Which of 15 crystals of three elements has a minimum direct gap of 1.06 eV within 0.20 eV? Minimum direct gap is calculated one candidate at a time with HSE06@PBE in GPAW. Crystal structures relaxed with PBEsol before these calculations. Candidates and their known mean atomic mass:

```
candidate	structure	mean atomic mass (u)
PtSnS4	Imma	73.7
CsKSe	half-Heusler	83.7
Rb2SnCl6	Fm-3m	55.8
Al4As3P	Amm2	45.5
SiGeO4	P2_12_12	27.5
K2SnCl6	P4/mnc	45.5
BaCa3O4	C2/m	40.2
AlBN2	Pmn2_1	16.5
Cd2TeSe	Cm	107.8
In6WO12	R-3	56.0
KSnAs	P6_3mc	77.6
CsLiSe2	P6_3/mmc	74.4
Os4Si3Ge	R3	114.7
AlBP2	R3m	24.9
ZrHf2N4	R3m	72.0
```

Among crystals of three elements, those with a higher mean atomic mass have mostly had a smaller minimum direct gap in earlier results, which guides the search.

Starting with AlBN2: minimum direct gap 5.99 eV. The value is above the target, so the next candidate has a higher mean atomic mass. This is Cd2TeSe (107.8 u), which gives 1.12 eV. Match found after two runs: this crystal meets 1.06 eV within tolerance.